The strain normal to the plane of Si (P6_3/mmc) depends on the biaxial strain in the (10-10) plane. We seek the setting that gives -1.182 %, within 0.100 %, using calculations with r2SCAN in GPAW. The search is restricted to the settings at which runs can be performed, namely -3, -1.5, +1.5 and +3 %.

A first calculation at -3 % gives a value of 1.477 %. As the value found so far is too high and a crystal that is stretched in a plane usually gets thinner across it, the search continues with -1.5 %. The result at this setting is 0.704 %. From a linear estimate based on the last two runs, the target should be reached at about +2.2 %. The run at +1.5 %, the nearest possible setting, gives -0.637 %. Drawing a straight line through the two most recent points, we expect the target at roughly +2.7 %. The closest setting we can use is +3 %. It gives -1.212 %. This agrees with the target within the tolerance, and the search concludes.